## Searching crystals of three elements for a target density

Here there are 14 crystals of three elements, and the goal is the one whose density comes to 9.85 g/cm³, within 0.30 g/cm³. Each candidate is calculated separately with PBE, using VASP. To guide the choice, this is the mean atomic mass of every candidate, already known:

```
candidate          mean atomic mass (u)
Co3Ir2Ru (P3m1)                     110
Zr2SnC (P6_3/mmc)                    78
Nb8C3N5 (Pmmm)                       53
Ta3Nb4Ru7 (P4mm)                    116
GaMo6Sb (Pm-3)                       96
K3ICl2 (P-6m2)                       53
MgCdAg2 (Heusler)                    88
VMo3P4 (Pmm2)                        58
W3Mo5N8 (P3m1)                       71
InNi2Sb (Pmma)                       88
PbSbO2 (P6_3/mmc)                    90
MoSO (P4/nmm)                        48
Zn3SO2 (Cmc2_1)                      43
Pd5SiSn (R3m)                        97
```

For crystals of three elements, earlier results show that the mean atomic mass and the density mostly rise together, with a higher mean atomic mass going along with a higher density, and that guides the search.

Beginning with InNi2Sb, we get a density of 8.34 g/cm³.

We're below the target, so we pick GaMo6Sb, whose mean atomic mass of 96 u is higher. That gives 9.93 g/cm³.

So this is the crystal we were looking for.